Calculations in Quantum ESPRESSO with LDA give the net spin moment per atom of one candidate at a time. The search covers 11 crystals of space group P-6m2. The target is 0.705 μB, within 0.030 μB. Each crystal structure was first relaxed with PBEsol, then used in these calculations. Earlier calculations give the density of states near the Fermi level of each candidate. The table lists them.

```
candidate  DOS within 0.2 eV of the Fermi level (states/eV per atom)
Fe2SbTe                                                         0.83
Ti2Ta3N5                                                        0.53
Cr2SbTe                                                         0.69
La2MoN2O2                                                       0.47
MnGa2SiO6                                                       0.18
CoNi2Ru                                                         1.38
CoNi2Pd                                                         1.23
Ca3VAs2C                                                        0.67
TiTa2CN2                                                        0.68
V2SbTe                                                          0.91
CoNi2Cu                                                         1.15
```

Among crystals of space group P-6m2, a higher density of states near the Fermi level mostly goes with a larger net spin moment per atom. Earlier results show this. We use it to pick the next candidate.

The search begins with MnGa2SiO6. It gives 0.421 μB. The value is below the target. Next is La2MoN2O2, with a higher density of states near the Fermi level of 0.47 states/eV per atom. It gives 0.104 μB. La2MoN2O2 did not follow the trend. Its result lies further from the target. Clearly density of states near the Fermi level is only part of the picture. The search goes on. Since the value falls short, the next candidate is V2SbTe, whose density of states near the Fermi level of 0.91 states/eV per atom is higher. The result is 0.727 μB. This is within the tolerance. It is the crystal we were looking for.